For CoNi2PtSi4 (Pm), the volume per atom should come to 12.652 Å³, within 0.007 Å³, and the task is to find the strain along [100] under uniaxial stress that does this. Calculations are made with r2SCAN in VASP 6.6.1. The setup allows runs at -2, -1, 0, +1 and +2 %, with no settings in between or beyond these.

I start at 0 %, which gives 12.600 Å³. The value so far is too low. Since stretching a crystal usually gives it more volume, the next run moves to +1 %, which gives 12.632 Å³. Linearly, the last two runs point to about +1.6 %. The run at +2 %, as close as the settings allow, gives 12.655 Å³. This meets the target of 12.652 Å³ within the tolerance, which ends the search.